Calculations with PBE in VASP are used to determine the strain along [001] under uniaxial stress at which RuOsAs4 (P2/m) reaches a volume per atom of 17.24 Å³, allowing a deviation of 0.02 Å³. Calculations are available only at -1.5, -0.75, 0, +0.75 and +1.5 %, so the answer can be given only in terms of these settings.

At 0 %, the initial run produces 17.31 Å³.
The value obtained so far is too high, and since stretching a crystal usually gives it more volume, the next run was placed at -0.75 %, which gave 17.23 Å³.
Since this agrees with the target of 17.24 Å³ within the tolerance, no further runs are needed.